**Matching the electron affinity to a target across films that contain sulfur**

Which of 10 films that contain sulfur has an electron affinity of 3.638 eV, within 0.050 eV? The electron affinity is calculated with HSE06@PBE in GPAW 26.7.0, one candidate at a time. Structures were relaxed beforehand with LDA. The candidates and their band gaps, as obtained in earlier calculations:

| candidate | crystal structure | film | band gap (eV) |
|---|---|---|---|
| In2S3(0001) | R-3c | 8.7 Å | 2.71 |
| Zn2GeS4(101) | I-42m | 14.0 Å | 3.68 |
| HfSnS3(010) | Pnma | 3.7 Å | 2.98 |
| NaAg2SbS4(100) | I-42m | 12.1 Å | 2.03 |
| MgS(10-10) | P6_3mc | 10.3 Å | 3.61 |
| Mg3ZnS4(110) | P4/mmm | 12.7 Å | 2.36 |
| La2S3(010) | Pnma | 6.1 Å | 2.99 |
| ZnS(10-10) | P6_3mc | 7.5 Å | 2.19 |
| MgZn2S3(010) | Cm | 17.2 Å | 3.86 |
| GeSnS2(010) | Cm | 5.8 Å | 0.53 |

Earlier results for films that contain sulfur show that those with a larger band gap mostly have a smaller electron affinity. This guides the choice of candidates.

We start with Mg3ZnS4(110) and obtain 3.515 eV. Since that is too low, ZnS(10-10), with a smaller band gap of 2.19 eV, is next. Result: 3.603 eV. The target is met by ZnS(10-10), at 3.603 eV, found after two runs.